The target is a density of 6.477 g/cm³, with a tolerance of 0.090 g/cm³. There are 8 crystals of space group Pm that contain germanium to choose from. Each density comes from an LAK calculation in VASP 6.6.1.

Below is the mean atomic mass of each candidate, known before the search.

```
candidate    mean atomic mass (u)
Si7Ge                        33.7
Zr3TaSi2Ge2                  82.0
CoPt3Si3Ge                  100.1
HfNb3Si3Ge                   76.8
CoNi2Si2Ge                   50.9
Hf2Ni2Si3Ge                  78.9
TiPtSiGe                     85.9
Zr3NbSi2Ge2                  71.0
```

Among crystals of space group Pm that contain germanium, a higher mean atomic mass usually goes with a higher density. The search uses this to pick the next candidate. The first crystal tried is Zr3TaSi2Ge2, with a density of 7.562 g/cm³. This lies above the target. Next is Zr3NbSi2Ge2, whose mean atomic mass is lower, at 71.0 u. Its result is 6.498 g/cm³. This crystal is the one that was searched for.